Target: a minimum optical phonon frequency of 103.4 cm⁻¹, within 2.0 cm⁻¹. Candidates: 10 crystals of space group R-3m. Each is calculated in turn with PBEsol, using VASP.

Earlier calculations give the volume per atom of each candidate:

```
candidate,volume per atom (Å³)
KGaO2,12.10
InAgS2,19.15
Mg2Ni3B,11.44
CdPbSe2,25.25
YSc4N5,11.79
RbLuSe2,28.54
Al4InN5,9.13
LaHfN2,13.91
CuPb2BrO2,21.93
NaYF4,13.74
```

Earlier results for crystals of space group R-3m show that those with a larger volume per atom mostly have a lower minimum optical phonon frequency. This guides the choice.

RbLuSe2 is calculated first and gives 67.7 cm⁻¹. To raise the result, the next crystal has a smaller volume per atom: CuPb2BrO2, 21.93 Å³, giving 29.3 cm⁻¹. Here the rule of thumb fails: CuPb2BrO2 moved the result away from the target. Volume per atom is not the whole story. The search goes on. Since the value is too low, the next candidate has a smaller volume per atom: Al4InN5, with 9.13 Å³. Result: 118.2 cm⁻¹. Drawing a straight line through the last two results gives a volume per atom of about 11.26 Å³. The closest remaining crystal is Mg2Ni3B, at 11.44 Å³, with 125.8 cm⁻¹. Mg2Ni3B moved the result away from the target, against the rule of thumb. So volume per atom is not all that counts. The search continues. To lower the result, the next crystal has a larger volume per atom: LaHfN2, 13.91 Å³, giving 105.3 cm⁻¹. This crystal meets the target 103.4 cm⁻¹, and the search ends.